At what pressure does Zr4HfO10 (R-3m) have a lattice parameter c of 43.8063 Å, within 0.0500 Å? PBEsol runs in the unnamed code are used to find out. The available settings are 0, 5, 10, 15 and 20 GPa, and nothing in between can be run.

Run one: 10 GPa, giving 43.2978 Å.
Current value: too low. It is known that pressure usually shortens the lattice parameters. Accordingly, 5 GPa comes next and gives 43.5507 Å.
Drawing a straight line through the last two results puts the target at about −0.1 GPa. The run at 0 GPa, the nearest setting, gives 43.8233 Å.
This lies within the tolerance. Done in three runs.